Using PET-OMat-S in UPET 0.3.1, I searched for the pressure at which In2TeS (Ima2) has a lattice parameter b of 8.01 Å, within 0.03 Å. I can only run the calculation at the following settings: 0, 1, 2, 3 and 4 GPa.

I started at 0 GPa, which gives 8.52 Å. The current value is too high. From physics, pressure usually shortens the lattice parameters. The next setting is therefore 2 GPa, and there the value is 8.14 Å. The linear estimate from the last two runs is about 2.7 GPa. I used 3 GPa, the nearest setting available, and it gives 8.01 Å. That result lies close enough to the target of 8.01 Å, and the search stops after three runs.

The table below records every run, in the order in which I performed them.

\begin{tabular}{lr}
\hline
pressure (GPa) & b (Å) \\
\hline
0 & 8.52 \\
2 & 8.14 \\
3 & 8.01 \\
\hline
\end{tabular}